Out of 11 films that contain silicon, which one has an electron affinity of 3.01 eV within 0.10 eV? Candidates are calculated one at a time with WC in SIESTA 5.4.2 to answer this. Earlier calculations already give the band gap for every candidate, as listed here:

```
candidate,crystal structure,film,band gap (eV)
Si7C(11-20),P3m1,9.1 Å,0.437
Si3Sn(100),Pmn2_1,"4.0 Å, H-capped",1.971
Y2Si3N4O3(100),P-42_1m,3.8 Å,2.691
Si3N4(0001),P6_3/m,7.3 Å,1.747
SiGe(110),zinc blende,"9.9 Å, H-capped",1.089
Si3Cl(111),–,"10 Å, H-capped, Cl at the surface",0.860
Si3H(111),–,"10 Å, H-capped, H at the surface",1.051
Si3Br(111),–,"10 Å, H-capped, Br at the surface",0.793
SnSiO4(010),Cmmm,12.9 Å,1.160
Si3F(111),–,"10 Å, H-capped, F at the surface",0.832
SiGe2Sn(11-20),R3m,"8.2 Å, H-capped",1.037
```

Since earlier results for films that contain silicon show that a larger band gap mostly comes with a smaller electron affinity, that relation is used to decide which candidate to try.

First up is Si3F(111), with a result of 5.76 eV. As the result lies above the target, the search continues with Y2Si3N4O3(100), where the band gap is larger at 2.691 eV, and obtains 2.25 eV. That is too low, so the next candidate should have a band gap that is smaller: Si3Sn(100), with 1.971 eV. It gives 3.03 eV. This is the crystal we were looking for, so the search stops here.